This search went through 10 crystals of space group C2 to find one with a transverse speed of sound of 1.87 km/s, within 0.08 km/s, with the transverse speed of sound obtained for each candidate in turn from MACE-MPA-0 calculations in MACE.

For each candidate, the mean nearest-neighbour distance was available from previous calculations. These values are listed here.

```
candidate,mean nearest-neighbour distance (Å)
ScAlSi2O7,1.705
AuPdSn6Bi2,2.860
AuBiP2O7,1.669
Ga5Sb3N2,2.211
SiGeS2O2,1.840
MgZnCd2Hg2Te6,2.799
Al8Cu3Rh,2.521
CoNi3B2,2.117
Ge7Sn5,2.618
MgZn3Cd2O6,2.036
```

Earlier results for crystals of space group C2 showed that those with a larger mean nearest-neighbour distance mostly had a lower transverse speed of sound, and this guided the choice of candidates. First, MgZn3Cd2O6 was calculated, giving a transverse speed of sound of 2.39 km/s. The result was above the target, and we moved to a larger mean nearest-neighbour distance with Ga5Sb3N2 (2.211 Å), which gave 1.90 km/s. This was the crystal in question, found after two runs.